Debye temperature of crystals that contain selenium: locating a target value

Search among 9 crystals that contain selenium for a Debye temperature of 375.83 K, within 5.00 K. Each candidate is calculated separately with PET-OMAD-S, using UPET 0.3.1. From earlier calculations, the volume per atom of every candidate is known. The values are:

| candidate | volume per atom (Å³) |
|---|---|
| Na8SeO3 (Pm-3m) | 17.0 |
| Ge3SnSe4 (C2/m) | 22.6 |
| Na2Pd3Se4 (Fddd) | 22.1 |
| ZnCd2Se3 (P3m1) | 26.2 |
| Hg5Se2S3 (I-4m2) | 26.7 |
| Hg5TeSe4 (I-4m2) | 30.0 |
| Mg5Se4S (I-4m2) | 25.4 |
| Hg4SeS3 (P-43m) | 26.2 |
| SnPbSeS (P3m1) | 26.6 |

Within crystals that contain selenium, earlier results show that candidates with a larger volume per atom mostly have a lower Debye temperature. The next candidate is chosen accordingly.

1. For ZnCd2Se3, the first candidate, the calculated Debye temperature is 203.52 K.
2. Too low. Next is a crystal with a smaller volume per atom, namely Na8SeO3 (17.0 Å³), which gives 374.88 K.

This crystal meets the target 375.83 K within the tolerance, so it is the one sought. The search ends after two runs.